### ZrC (rock salt): setting the transverse speed of sound by changing the share of Zr replaced by Ti

This search looks for the share of Zr replaced by Ti at which the transverse speed of sound of ZrC (rock salt) comes to 5.17 km/s, within 0.06 km/s. Each run uses PBEsol in VASP. Only the values 0, 25, 50, 75 and 100 % can be sampled in the calculations.

The first run, at 100 %, gives 6.16 km/s. Run one used the outermost setting, and the value came out too high. The remaining settings are all on one side. The search moved to 75 %. This run gave 5.76 km/s. The value moved toward the target but did not reach it. The next run goes further, to 50 %. It gives 5.44 km/s. A linear estimate from the last two runs puts the target near 29 %. The closest setting is 25 %. It gives 5.20 km/s. The result is within the tolerance, so the search stops. In total we made four runs.

Below is the full list of runs, in the order in which they were made.

```
share replaced (%)	transverse speed of sound (km/s)
100	6.16
75	5.76
50	5.44
25	5.20
```